The task is to find the pressure that brings the change in volume per atom of NiPdPt2Si4 (Pm) to −3.4 %, within 0.4 %. Each run is a calculation with PBE in VASP. Runs are possible only at the settings 4, 8, 12 and 16 GPa.

Start with a run at 8 GPa. This gives −4.2 %.

We are below the target. To find the direction, we make a second run at 4 GPa. It yields −2.2 %. Look at the neighbouring settings 4 GPa and 8 GPa. Their results bracket −3.4 %. Both miss the tolerance. The best available choice is 8 GPa, at −4.2 %. Interpolating linearly gives an estimate of about 6.4 GPa.